Below, the pressure is varied for BAs (wurtzite) until its width of the top valence band lies within 0.02 eV of 5.04 eV. The calculations were done in the unnamed plane-wave code with PBEsol. Calculations are available only at the following settings: -2, -1, 0, 0.3, 0.7, 1.5, 3, 5, 7.5 and 10 GPa.

At 0 GPa, the first run gives 4.70 eV.

This value is too low. With only one run we cannot tell in which direction to move, so we try -2 GPa next and get 4.62 eV.

A straight line through the two latest points meets the target at roughly 8.50 GPa, so the next run is at the nearest available setting, 7.5 GPa. It yields 4.96 eV.

A linear estimate from the last two runs puts the target near 9.74 GPa. We use the closest available setting, 10 GPa, and get 5.05 eV.

The result lies within the tolerance, and no further runs are needed.